Which of 10 films that contain aluminium has an electron affinity of 5.1 eV, within 0.1 eV? The electron affinity is calculated with SCAN in GPAW 26.7.0, one candidate at a time. The crystal structures were relaxed beforehand with PBE, a different method from the one used for the values here.

For each candidate, the band gap is already known from previous calculations:

| candidate | crystal structure | film | band gap (eV) |
|---|---|---|---|
| AlAs(110) | zinc blende | 6.1 Å | 0.5 |
| GaAlP2(100) | P-4m2 | 17.5 Å | 1.4 |
| Al3GaAs3P(010) | Cm | 10.0 Å | 1.1 |
| AlN(0001) | P6_3/mmc | 10.5 Å | 3.8 |
| AlGa2As2P(11-20) | P3m1 | 8.0 Å | 1.4 |
| AlGa4P5(010) | Imm2 | 9.7 Å | 1.3 |
| AlGa2AsP2(11-20) | P3m1 | 4.0 Å | 2.2 |
| AlInS3(10-10) | R-3 | 7.3 Å | 1.8 |
| Al2Ga3AsP4(100) | Imm2 | 7.9 Å | 1.6 |
| Al2GaAs2P(010) | Imm2 | 12.0 Å | 1.4 |

Earlier data on films that contain aluminium show a tendency that helps here. Those with a larger band gap mostly have a smaller electron affinity, and the next candidate is chosen accordingly.

1. The first candidate is Al2Ga3AsP4(100), with an electron affinity of 4.1 eV.
2. That is too low, so the next candidate has a smaller band gap: AlAs(110), with 0.5 eV. It gives 5.1 eV.

With this result the search is complete, and this is the crystal that was looked for.